Among 12 crystals of three elements, we search for one whose effective hole mass is 0.621 mₑ within 0.090 mₑ. The candidates are calculated one by one with r2SCAN+rVV10, using VASP. All structures used here were first relaxed with PBE.

For each candidate, the band gap from earlier calculations is listed here.

```
candidate	band gap (eV)
Y3Sc2N5 (R-3m)	0.44
YIn4N5 (I4/m)	0.75
Ga8As3P5 (Pm)	1.27
CdPbSe2 (P3m1)	1.18
ZnCO3 (R-3c)	4.17
AlGa3P4 (R3m)	1.76
Hf5SiN8 (F-43m)	1.46
YAl4N5 (I4/m)	3.00
AlGa4As5 (R3m)	0.79
YAlO3 (C2/m)	4.56
CrInO3 (R3c)	1.81
CdPbTe2 (P3m1)	1.01
```

To choose among the candidates, we relied on a trend seen in earlier results for crystals of three elements: a larger band gap mostly comes with a larger effective hole mass. Our first candidate, Y3Sc2N5, gives an effective hole mass of 0.373 mₑ. To bring the value up, we take YIn4N5, which has a larger band gap (0.75 eV). This gives 0.580 mₑ. This crystal therefore meets the requirement, which completes the search after two runs.